To find which of 13 crystals that contain carbon reaches a density of 6.70 g/cm³ to within 0.40 g/cm³, candidates were calculated in turn using r2SCAN as implemented in GPAW.

The table below gives the known mean atomic mass of every candidate.

| candidate | mean atomic mass (u) |
|---|---|
| GeSn4C3 (P-4m2) | 72.94 |
| MoC (rock salt) | 53.98 |
| YB2C2 (P4/mbm) | 26.91 |
| Ta2VC3 (P-3m1) | 74.81 |
| ScC2 (P6/mmm) | 22.99 |
| Nb2SiC (R-3m) | 56.48 |
| Si6Ge5C (Cm) | 45.31 |
| HfMoCN (P3m1) | 75.11 |
| Hf3TaC4 (Pm-3m) | 95.56 |
| Si7C (Pm) | 26.08 |
| AlW2C (P6_3/mmc) | 101.67 |
| ZnBC (P-6m2) | 29.40 |
| Ti2AlW2C3 (P3m1) | 65.80 |

Among crystals that contain carbon, a higher mean atomic mass has in earlier results mostly gone with a higher density, which served as a guide in choosing the next candidate.

1. Starting with HfMoCN, the calculation gives a density of 10.73 g/cm³.
2. Too high a value calls for a lower mean atomic mass, so Si6Ge5C, with 45.31 u, follows and gives 3.93 g/cm³.
3. Drawing a straight line through the last two points suggests a mean atomic mass of roughly 57.45 u, and Nb2SiC, at 56.48 u, is the closest candidate left. Its value is 6.62 g/cm³.

This crystal is therefore the one that was sought, and the search ended there.